Finding a target volume per atom among crystals of space group P4/mmm

Among 12 crystals of space group P4/mmm, which one has a volume per atom of 13.60 Å³ to within 0.80 Å³? We calculate the volume per atom with PBE in VASP 6.6.1, taking one candidate at a time. Before the search begins, the mean atomic mass is known for all candidates. The values are listed below.

| candidate | mean atomic mass (u) |
|---|---|
| SnH5 | 20.6 |
| CoC | 35.5 |
| In2SbSe3 | 98.1 |
| LiV | 28.9 |
| RhO | 59.5 |
| SrAuN2 | 78.2 |
| ZrHf2Ge3 | 111.0 |
| Rh | 102.9 |
| MgZn5O6 | 37.3 |
| ZrF3 | 37.1 |
| Zn2S | 54.3 |
| PrMo2 | 110.9 |

For crystals of space group P4/mmm, earlier results indicate that the volume per atom is mostly larger where the mean atomic mass is higher. The choice of candidates follows this trend.

For Rh, the first candidate, the calculation yields 16.48 Å³.

This is too high, so the next candidate should have a lower mean atomic mass. We take In2SbSe3, with a mean atomic mass of 98.1 u, and obtain 47.64 Å³.

Here the rule of thumb fails, since In2SbSe3 lies further from the target than before. Other factors besides the mean atomic mass play a part, and the search continues. To bring the value down, the next candidate is SnH5, with a lower mean atomic mass, namely 20.6 u. Its result is 9.15 Å³.

A straight line through the last two results puts the target at a mean atomic mass of about 29.6 u. Of the candidates left, LiV comes nearest, at 28.9 u, and it gives 14.10 Å³.

This value lies within the tolerance of the target, so this crystal is the one we were looking for.